**GaIn3Pt2 (P-4m2): finding the right pressure for a target lattice parameter a**

Goal for GaIn3Pt2 (P-4m2): find the pressure at which its lattice parameter a reaches 4.4548 Å, within 0.0030 Å. We calculate this with PBE in VASP. The available settings are limited to 0, 1.5, 3 and 4.5 GPa, and the answer must be sought among these.

First run at 0 GPa: 4.4989 Å. With the value too high and knowing that pressure usually shortens the lattice parameters, we step over to 3 GPa. That run gives 4.4551 Å. This falls within the tolerance of the target, and the search ends after two runs.